Goal: a minimum direct gap of 4.91 eV, within 0.20 eV. Candidates: 12 crystals of three elements. Method: r2SCAN in the unnamed code, one candidate per run. Earlier calculations give the mean nearest-neighbour distance of each candidate:

| candidate | structure | mean nearest-neighbour distance (Å) |
|---|---|---|
| MgCd3O4 | P3m1 | 2.1060 |
| HfCu2Se3 | C2/m | 2.4374 |
| CsP4F13 | I-4 | 1.7265 |
| Zn3Se2S | P3m1 | 2.3969 |
| Sc3InN4 | P-6m2 | 2.1502 |
| CsPbCl3 | cubic perovskite | 3.0743 |
| SiSnC2 | P3m1 | 1.9537 |
| Al5InN6 | P31m | 1.9051 |
| ScNbO4 | P-4m2 | 2.0057 |
| HgCdSe2 | Pmn2_1 | 2.6608 |
| In3As2P | Cmc2_1 | 2.5869 |
| ScGa3N4 | P-43m | 1.9781 |

Earlier results for crystals of three elements show that a larger mean nearest-neighbour distance mostly goes with a smaller minimum direct gap. This guides the choice.

First candidate: In3As2P. Result: 0.45 eV. Too low. We move to a smaller mean nearest-neighbour distance and pick CsP4F13, whose mean nearest-neighbour distance is 1.7265 Å. This gives 5.13 eV. A straight line through the last two results puts the target at a mean nearest-neighbour distance of about 1.7669 Å. Of the remaining candidates, Al5InN6 comes nearest (1.9051 Å). It gives 3.61 eV. The search ends here without a match. The results so far and the search rule place the wanted mean nearest-neighbour distance between 1.7265 Å and 1.9051 Å. No untried candidate falls in that range. The closest result is that of CsP4F13, at 5.13 eV.